To find the biaxial strain in the (100) plane at which Ti2TaWSi4 (Pmm2) attains a density of 7.917 g/cm³, within 0.010 g/cm³, we performed a series of PBEsol calculations with VASP. Since runs are possible only at -2, -1, 0, +1 and +2 %, the answer is restricted to these values.

We began at -1 %, where the calculation yields 8.081 g/cm³. It is known that stretching a crystal usually lowers its density. As the current result was too high, this pointed to 0 % as the next setting, and the run there gave 8.016 g/cm³.

Because the value moved towards the target but fell short, we went on to +1 %, where the calculation yields 7.952 g/cm³. Drawing a straight line through the last two points suggests that the target is reached at roughly +1.5 %. At the nearest available setting, +2 %, the calculation yields 7.922 g/cm³. The result is thus within the tolerance, and the search concluded after four runs in total.

The runs described above are summarized in the following table in the sequence in which they were made.

| strain (%) | density (g/cm³) |
|---|---|
| -1 | 8.081 |
| 0 | 8.016 |
| 1 | 7.952 |
| 2 | 7.922 |